We sought the pressure at which the lattice parameter c of CaCeFe2O6 (R32) reaches 12.621 Å within 0.010 Å, using PBEsol calculations in GPAW. Calculations are available only at the following settings: 0, 2, 4 and 8 GPa.

We began at 0 GPa, which yields 12.745 Å. Because pressure usually shortens the lattice parameters, a value that is too high indicates on which side the target lies. The next run was therefore made at 2 GPa and yielded 12.685 Å. A straight line through the last two runs reaches the target at about 4.1 GPa. The nearest available setting, 4 GPa, gives 12.622 Å. The tolerance is thus satisfied, and the search terminates after three runs.

The complete set of runs is given in the following table, ordered as they were performed.

<table>
<tr><th>pressure (GPa)</th><th>c (Å)</th></tr>
<tr><td>0</td><td>12.745</td></tr>
<tr><td>2</td><td>12.685</td></tr>
<tr><td>4</td><td>12.622</td></tr>
</table>